## Finding the share of Sn replaced by Ti that gives SnO2 (Pa-3) a target lattice parameter a

The question here is at which share of Sn replaced by Ti the lattice parameter a of SnO2 (Pa-3) reaches 4.91 Å, within 0.01 Å, and we answer it with MACE-MPA-0 calculations in MACE 0.3.16. Because runs can only be done at 0, 25, 50, 75 and 100 %, the question has to be settled at one of these settings.

The first run, at 0 %, gives 5.16 Å.

The first run used the setting at the very end of the range, and its result came out too high. That leaves only the settings on one side of it, so the next run used 50 %, which gave 5.04 Å.

That moved in the right direction without reaching the target, so we continue to 75 % and get 4.97 Å.

Drawing a straight line through the last two results puts the target near 96 %, so we run at 100 %, the closest setting available, and get 4.90 Å.

That is close enough to the target of 4.91 Å, and no further runs are needed.